At which biaxial strain in the (001) plane does the mean nearest-neighbour distance of Si7C (P-43m) reach 2.088 Å, within 0.002 Å? We answered this with calculations using r2SCAN in VASP. The available runs are restricted to -4.5, -3, -1.5 and 0 %, and intermediate settings were not computed.

The first run, at 0 %, gives 2.130 Å. Given that stretching a crystal usually moves its atoms apart, a value that is too high points toward -1.5 %, and the run there gave 2.116 Å. A linear estimate from the last two runs points to about -4.5 %. We used -4.5 %, as near to this as possible, and found 2.087 Å. With this the target of 2.088 Å is met within the tolerance, and the search is complete.

For reference, the runs just described are summarised below in the order in which they were performed.

```
strain (%)  mean nearest-neighbour distance (Å)
0                                         2.130
-1.5                                      2.116
-4.5                                      2.087
```